**Setting the band gap of La3YAl4O12 (Im-3m) by adjusting the pressure**

The question here is at which pressure the band gap of La3YAl4O12 (Im-3m) reaches 3.200 eV, to within 0.004 eV. We answer it with PBEsol calculations in CP2K 2026.2. We can run calculations at 0, 3, 6 and 12 GPa and at no other settings.

A first calculation at 6 GPa yields 3.160 eV. Too low, then, and with one run there is no telling which direction helps. A run at 0 GPa follows and yields 3.115 eV. From a straight line through the last two runs, the target should lie near 11.3 GPa. A run at 12 GPa, the nearest setting on offer, gives 3.199 eV. That is within the tolerance, and the search is complete.

All of the runs above are collected in the following table, in the order in which they were made.

| pressure (GPa) | band gap (eV) |
|---|---|
| 6 | 3.160 |
| 0 | 3.115 |
| 12 | 3.199 |